The question is which of 9 crystals that contain tin reaches a formation energy of −2.363 eV/atom, with a tolerance of 0.090 eV/atom. Candidates are calculated individually with SevenNet-0 in SevenNet 0.13.0. The following values of the mean nearest-neighbour distance come from earlier calculations on the candidates.

```
candidate           mean nearest-neighbour distance (Å)
ZrSn3O6 (P4/mmm)                                 2.2272
Sn3Bi2 (Pn-3m)                                   3.1819
CuAu5Sn6 (P-3m1)                                 2.8166
Ca2ZrSnO6 (I4/m)                                 2.1538
La2PtSnO6 (R-3)                                  2.1656
HfTiSn2O6 (P4/mmm)                               2.1576
GeSnO3 (Amm2)                                    1.9791
Co3Pt4Sn4 (P3m1)                                 2.6217
Sr2RuSnO6 (I4/m)                                 2.1459
```

For crystals that contain tin, earlier results link a larger mean nearest-neighbour distance with a higher formation energy in most cases. Candidates are picked on that basis. Ca2ZrSnO6 is calculated first and gives −2.735 eV/atom. Since the value is below the target, a crystal with a larger mean nearest-neighbour distance is chosen next. This is ZrSn3O6 (2.2272 Å), which gives −1.804 eV/atom. Joining the two most recent results by a straight line indicates a mean nearest-neighbour distance of about 2.1831 Å. Among those left, La2PtSnO6 (2.1656 Å) lies nearest and gives −2.170 eV/atom. Since the value is above the target, a crystal with a smaller mean nearest-neighbour distance is chosen next. This is HfTiSn2O6 (2.1576 Å), which gives −2.325 eV/atom. With this result the target of −2.363 eV/atom is met, and the search stops after four runs.